### Finding the share of As replaced by Sb at which GaAs (wurtzite) reaches a target volume per atom

The question is at which share of As replaced by Sb the volume per atom of GaAs (wurtzite) reaches 28.8 Å³, within 0.3 Å³. This can be answered with calculations using r2SCAN in the unnamed code. Of all the settings one might want, only 0, 25, 50, 75 and 100 % can actually be computed.

Starting at 50 %, the calculation gives 25.7 Å³. The result falls short of the target, but one point gives no direction. A run at 0 % gives 22.7 Å³.

The last step went the wrong way, so the next run is at 75 %, on the other side. It gives 27.3 Å³. A linear estimate based on the last two runs suggests 99 %. The closest setting is 100 %, and the calculation there gives 28.8 Å³. That counts as a match for the target, and the search is finished after four runs.